To find a crystal among 13 sheets that contain tungsten with an ionisation energy of 5.289 eV, within 0.040 eV, the candidates were calculated one by one with HSE06@PBE, using GPAW. Prior to these calculations, r2SCAN+D3(BJ) had been used to relax the crystal structures.

Earlier calculations had provided the band gap for every candidate. These values are given in the following table.

| candidate | form | band gap (eV) |
|---|---|---|
| W2MoS6 | single layer | 2.215 |
| WMoTe2S2 | 3 layers | 1.476 |
| WMoTe4 | single layer | 1.546 |
| WMo2Se6 | single layer | 1.968 |
| W2SeS3 | single layer | 2.295 |
| WTeSe | 4 layers | 1.159 |
| WS2 | 4 layers | 1.638 |
| W2TeSe3 | 2 layers | 1.666 |
| W2MoSe2S4 | single layer | 2.166 |
| WS3 | 3 layers | 1.554 |
| WMoSe2S2 | 5 layers | 1.416 |
| WMoSe4 | single layer | 1.964 |
| WMo3S8 | 2 layers | 1.742 |

Previous results for sheets that contain tungsten indicated that the band gap and the ionisation energy mostly rose together, with a larger band gap usually meaning a higher ionisation energy. This informed the selection.

For the first candidate, WMo2Se6, the calculation gave an ionisation energy of 5.364 eV.

Since the result was too high, the next candidate was chosen with a smaller band gap. This was WMoSe4 (1.964 eV), which gave 5.338 eV.

The result was too high. A candidate with a smaller band gap was therefore chosen, WMo3S8 at 1.742 eV, and it gave 5.569 eV.

Against the rule of thumb, the result for WMo3S8 lay further from the target than before. The band gap therefore did not account for everything, and the search proceeded. To bring the value down, the search moved to a smaller band gap: WMoTe4, with 1.546 eV, gave 4.892 eV.

Based on a linear estimate from the last two results, the target corresponded to a band gap of about 1.661 eV. Next came W2TeSe3, the nearest remaining candidate (1.666 eV), which gave 5.283 eV.

The search therefore ended with this crystal, which came within the tolerance of the target.